The task here is to find the share of Se replaced by Te at which LiAlSe2 (I-42d) has a maximum zone-centre vibration frequency of 337.5 cm⁻¹, allowing 2.0 cm⁻¹ either way. The calculations use PBEsol in the unnamed code. The settings at which I am able to carry out runs are 0, 25, 75 and 100 %.

At 25 % the calculation gives 370.6 cm⁻¹. The value so far is too high, but I do not yet know which way to go. A second run at 100 % gives 336.4 cm⁻¹. With this I have reached 337.5 cm⁻¹ within the tolerance, after two runs in all. If I interpolate between the runs, the value of exactly 337.5 cm⁻¹ lies at about 97.6 %.